The task is to find the biaxial strain in the (0001) plane at which CaTiCo10 (P6/mmm) has a density of 7.62 g/cm³. A result within 0.02 g/cm³ counts. We use PET-OMat-S in UPET. Keep in mind that we cannot pick any setting we like. Runs exist for -4.5, -3, -1.5 and 0 % and nothing else.

Run one, at 0 %, gives 7.14 g/cm³. So far the value is too low. Since stretching a crystal usually lowers its density, the search moves to -3 %. That run gives 7.44 g/cm³. A linear estimate gives about -4.8 %. We pick -4.5 %, the closest available setting. The run gives 7.62 g/cm³. This is close enough to the target of 7.62 g/cm³. We stop here.